# Searching crystals that contain iodine for a chosen static permittivity

This search goes through 12 crystals that contain iodine to find one whose static permittivity is 4.50, within 0.70. Candidates are run one at a time with PBE+D3(BJ) in VASP. Earlier calculations give the minimum direct gap of each candidate, listed in the table below.

| candidate | structure | minimum direct gap (eV) |
|---|---|---|
| SbAsI3Cl3 | P3 | 2.46 |
| LiIO4 | I4_1/a | 1.67 |
| BaI2 | CdI2 type | 3.91 |
| HfAsI | P3m1 | 1.73 |
| Be4I5Br3 | P1 | 4.38 |
| BiSbS2I2 | Pmn2_1 | 1.65 |
| AsI3 | P-31m | 1.98 |
| Sb2I3Cl3 | P31m | 2.21 |
| ZnCdI2Br2 | Pmm2 | 2.05 |
| PI3 | R-3 | 2.03 |
| AgI | zinc blende | 1.34 |
| CaI2 | P6_3mc | 4.15 |

In earlier results for crystals that contain iodine, the static permittivity has mostly been lower where the minimum direct gap is larger, so the minimum direct gap serves as a guide for picking candidates.

First up is ZnCdI2Br2, with a result of 7.96. Since the value is too high, we pick SbAsI3Cl3, whose minimum direct gap is larger at 2.46 eV. The calculation gives 12.88. With SbAsI3Cl3, the value moved away from the target instead of toward it. The minimum direct gap alone does not decide the outcome, and we continue. Since the value is too high, we pick BaI2, whose minimum direct gap is larger at 3.91 eV. The calculation gives 6.12. Drawing a straight line through the last two results, we expect the target near a minimum direct gap of 4.26 eV. The closest remaining candidate is CaI2 at 4.15 eV, which gives 6.05. The result is above the target. We move to a crystal with a larger minimum direct gap, Be4I5Br3 at 4.38 eV, and obtain 4.55. Its result is within the tolerance, so the search stops here with this crystal as the answer.